The search concerns Ga3InSe3S (P3m1) and asks which biaxial strain in the (0001) plane brings its strain normal to the plane to 1.491 %, within 0.200 %. The answer is obtained from SevenNet-l3i5+D3(BJ) calculations in SevenNet 0.13.0. Calculations are available only at -2.4, -1.2, +1.2 and +2.4 %.

At −1.2 %, the starting point, the calculation gives 0.762 %. A crystal that is stretched in a plane usually gets thinner across it, as is known. As the value so far is too low, the search continues with −2.4 %, which produces 1.594 %.

This result, 1.594 % at −2.4 %, lies within the tolerance, and the search is concluded after two runs. Interpolated between the calculated points, exactly 1.491 % would be attained at about −2.25 %.